Search for a target band gap among crystals that contain aluminium

The band gap of 16 crystals that contain aluminium is calculated one candidate after another with G0W0@PBE in VASP, until one is within 0.200 eV of 1.317 eV. Structural relaxation had been carried out beforehand with PBEsol. The table lists the mean atomic mass of the candidates, which is already available.

| candidate | structure | mean atomic mass (u) |
|---|---|---|
| Al2GaBSb4 | Pmm2 | 77.7 |
| Al6AsP5 | P3m1 | 32.6 |
| Na2LiAlH6 | Fm-3m | 8.6 |
| ScAlO3 | R3c | 24.0 |
| LaYAl2O6 | P4/mmm | 37.8 |
| SrHfAl2O6 | P4/mmm | 41.6 |
| YAlO3 | I4/mcm | 32.8 |
| LiAlTe2 | I-42d | 72.3 |
| AlAgS2 | P3m1 | 49.7 |
| Sc2AlInN4 | P-4m2 | 36.0 |
| AlGa2InP4 | Amm2 | 50.6 |
| Al3InAs4 | Cm | 61.9 |
| Al3Sb2As | P3m1 | 66.6 |
| Al2GaSb2As | Imm2 | 73.7 |
| NbAlO4 | P2/c | 30.6 |
| LaAlO3 | Imma | 42.8 |

The choice was guided by earlier results for crystals that contain aluminium, in which a higher mean atomic mass mostly comes with a smaller band gap.

AlGa2InP4 is calculated first. Its band gap is 1.825 eV. Because the result is too high, Al3InAs4 is calculated next, as its mean atomic mass of 61.9 u is higher. It gives 1.900 eV. For Al3InAs4, the result moved away from the target despite the rule of thumb. This indicates that mean atomic mass alone is not decisive. Because the result is too high, Al3Sb2As is calculated next, as its mean atomic mass of 66.6 u is higher. It gives 1.129 eV. The search ends here, as this crystal fits the target. In total, three runs were made.